A search among crystals that contain indium for a chosen band gap

Among 8 crystals that contain indium, I wanted to find one with a band gap of 1.71 eV, allowing 0.09 eV. Rather than calculating all of them, I computed the band gap with HSEsol in VASP for one candidate after another. The geometries come from an earlier relaxation with PBEsol. The candidates and their known mean atomic masses are as follows.

```
candidate           mean atomic mass (u)
In2AsP (Pmn2_1)                       84
AlGa3InAs5 (C2)                       73
La3InO (Pm-3m)                       110
GaInN2 (P3m1)                         53
ScIn2Cu3O6 (P-3m1)                    47
AlInCu2O4 (C2/m)                      42
ScIn3O6 (R3)                          49
In2SbN (P-4m2)                        91
```

Among crystals that contain indium, a higher mean atomic mass has mostly gone together with a smaller band gap in earlier results, and I let this guide my choice. For ScIn3O6, the first candidate, I obtain 3.67 eV. Too high. The next choice is therefore In2SbN, with a higher mean atomic mass of 91 u. Its result is 0.00 eV. From the last two results, a linear estimate gives a mean atomic mass of about 71 u for the target. The candidate left with the closest mean atomic mass is AlGa3InAs5 (73 u), and it gives 1.24 eV. Since the value falls short of the target, the next candidate should have a lower mean atomic mass. I chose GaInN2 (53 u) and obtained 1.38 eV. In all, I made four runs in this search. On the evidence of those runs and of the rule by which candidates were chosen, the crystal I was seeking should have a mean atomic mass between 49 u and 53 u, but no candidate left untried lies in that interval. The closest value among my results was 1.38 eV, obtained for GaInN2.